**Searching crystals of space group I4_1/a for a target density**

The aim is to find, among 11 crystals of space group I4_1/a, one whose density is 4.162 g/cm³ to within 0.200 g/cm³. Each candidate is calculated in turn with MACE-MPA-0, using MACE.

The mean atomic mass of each candidate is known beforehand and is shown below.

| candidate | mean atomic mass (u) |
|---|---|
| ZnNi2O4 | 35.3 |
| NbO2 | 41.6 |
| CaCu2O4 | 33.0 |
| SrWO4 | 55.9 |
| SrWS4 | 66.6 |
| HfV2H4 | 40.6 |
| TaO2 | 71.0 |
| In4Au | 131.2 |
| ScVO4 | 26.6 |
| BaTeO4 | 54.8 |
| CaWO4 | 48.0 |

Earlier results for crystals of space group I4_1/a show that those with a higher mean atomic mass mostly have a higher density, which helps choose where to look next.

The first candidate is In4Au, and its density comes out as 8.521 g/cm³. The result is too high, so the next mean atomic mass should be lower. SrWS4 has 66.6 u. It gives 4.196 g/cm³. This crystal meets the requirement, which finishes the search after two runs.